Sought: which of 12 crystals that contain niobium has a formation energy of -1.0551 eV/atom, within 0.1000 eV/atom. The formation energy is calculated with PBE in SIESTA, one candidate at a time. The candidates and their volume per atom, taken from earlier calculations:

| candidate | volume per atom (Å³) |
|---|---|
| Ta5NbP6 (P-6) | 18.213 |
| NbAl5 (P6_322) | 16.379 |
| Hf3Nb5C8 (Amm2) | 11.754 |
| TaNbC2 (R-3m) | 11.271 |
| NbO2 (P4_2/mnm) | 12.018 |
| Hf7Nb2 (P-6m2) | 21.502 |
| Ti2NbWO8 (P2/m) | 11.211 |
| Nb5MoN6 (Cmmm) | 10.783 |
| Ta2Nb (P-3m1) | 18.239 |
| K2TaNbO6 (Fm-3m) | 13.049 |
| Nb2CN (Cmmm) | 11.131 |
| Ta2NbN3 (P-62m) | 11.583 |

Previous results for crystals that contain niobium indicate that a larger volume per atom mostly comes with a higher formation energy. Candidates were chosen with this in mind.

For TaNbC2, taken first, the formation energy is -0.6727 eV/atom. To bring the result down, Nb5MoN6 is calculated next, with a smaller volume per atom of 10.783 Å³. It gives -1.0316 eV/atom. This crystal meets the target. The search was completed in two runs.